Among 9 crystals of space group R-3m that contain oxygen, I looked for one with a minimum direct gap of 2.5 eV within 0.1 eV, calculating the minimum direct gap with HSEsol in the unnamed plane-wave code for one candidate at a time. The crystal structures were relaxed beforehand with PBEsol. The mean atomic mass of each candidate is already known and is listed in the table below.

```
candidate,mean atomic mass (u)
LiCoO2,24.5
Mg3Zn2O5,28.4
ZrHfO4,55.6
NaAlO2,20.5
NaCoO2,28.5
LiAlO2,16.5
InAgO2,63.7
Zr4HfO10,46.9
MgZnO2,30.4
```

Within crystals of space group R-3m that contain oxygen, earlier calculations show that the minimum direct gap mostly moves against the mean atomic mass, such that a higher mean atomic mass means a smaller minimum direct gap. The search followed this trend.

The first candidate was Mg3Zn2O5, for which I obtained a minimum direct gap of 4.6 eV. The result lies above the target, which calls for a higher mean atomic mass. I took ZrHfO4, at 55.6 u, and its calculation gave 5.2 eV. The result for ZrHfO4 moved away from the target, contrary to the rule of thumb, so the mean atomic mass is evidently not all that matters. I continued the search nonetheless. With the result too high, I selected InAgO2, which has a higher mean atomic mass of 63.7 u. It yielded 2.5 eV. The crystal thus meets the criterion, and the search was complete after three runs.